Our task is to find, among 15 crystals that contain tin, a crystal whose shear modulus equals 73.3 GPa within 4.0 GPa. Calculations with PBEsol in VASP are carried out for one candidate at a time. The table below lists the volume per atom of the candidates, as obtained in earlier calculations.

```
candidate         structure  volume per atom (Å³)
InCu2Sn               P-6m2                 18.15
ScPdSn         half-Heusler                 21.09
SiGeSn2O8              Cmmm                 10.36
SiGe2SnO8              Pmmm                  9.90
BaSnP2O8              P-3m1                 14.75
SiSn                 P6_3mc                 26.91
Ca3Ga3GeSn2H3            R3                 18.72
BaSrSn         half-Heusler                 44.61
BeSnSb2               I-42d                 27.65
Sc2Sn2O7               C2/m                 14.39
Cd4SiSnO8             F-43m                 12.85
Sn3PbO8                Cmmm                 12.68
ZnSnS2                   Pm                 22.81
In2Sn          antifluorite                 29.91
Sn4TeSe3              Pm-3m                 27.46
```

Since earlier results for crystals that contain tin show that a larger volume per atom mostly accompanies a lower shear modulus, we let the volume per atom guide the choice.

The first candidate is Sc2Sn2O7. Its shear modulus comes out as 38.6 GPa. As the result is too low, we proceed to SiGe2SnO8, whose volume per atom of 9.90 Å³ is smaller. The calculation gives 127.1 GPa. The last two results suggest, on a straight line, a volume per atom of about 12.63 Å³. We therefore calculate Sn3PbO8, whose volume per atom of 12.68 Å³ is the closest remaining, and obtain 73.1 GPa. The result matches the target of 73.3 GPa within the tolerance, so this is the crystal we were looking for.